Finding the pressure that gives SrZrO3 (P4mm) a target band gap

Which pressure brings the band gap of SrZrO3 (P4mm) to 3.42 eV, give or take 0.01 eV? The answer comes from PBE calculations in FLEUR. The data set covers 0, 3, 6 and 9 GPa and no intermediate settings.

The search opens with a run at 0 GPa, which gives 3.36 eV. A first run at the edge of the range gave a value that was too low. Because settings remain on one side only, 3 GPa is tried next. It gives 3.39 eV.

Drawing a straight line through the last two results puts the target near 6.0 GPa. The closest setting on offer, 6 GPa, gives 3.42 eV. Since this lies within the tolerance of the target, no further runs are needed.